Sought: the share of Ag replaced by Al at which TiAg3 (P6_3/mmc) has a density of 8.8 g/cm³, within 0.3 g/cm³. Calculations with r2SCAN in the unnamed plane-wave code. The available settings are limited to 0, 33.3, 50, 83.3 and 100 %.

At 100 %: 3.4 g/cm³. 50 % is tried next, as the first run, made at the outermost setting, came out too low and left settings on one side only. Result: 6.3 g/cm³. By a straight line through the last two runs, the target lies at about 7 %. Run at 0 %, the nearest available: 8.9 g/cm³. The search is complete after three runs, as this result lies within tolerance.